Search over strain along [0001] under uniaxial stress for a target volume per atom in Al5In3N8 (P3m1)

This section determines the strain along [0001] under uniaxial stress at which Al5In3N8 (P3m1) has a volume per atom of 12.46 Å³, within 0.02 Å³, using PBEsol in VASP 6.6.1. Only the following settings are available for the runs: 0, +1.5, +3 and +4.5 %.

A first run at +4.5 % results in 12.57 Å³. It is known that stretching a crystal usually gives it more volume. As the current value is too high, the next setting is +1.5 %, and it gives 12.36 Å³. A straight line through the last two runs reaches the target at about +2.9 %. The nearest available setting is +3 %, which gives 12.46 Å³. That is close enough to 12.46 Å³, so the search stops after three runs.

The table below gives every run in the order of execution.

| strain (%) | volume per atom (Å³) |
|---|---|
| 4.5 | 12.57 |
| 1.5 | 12.36 |
| 3 | 12.46 |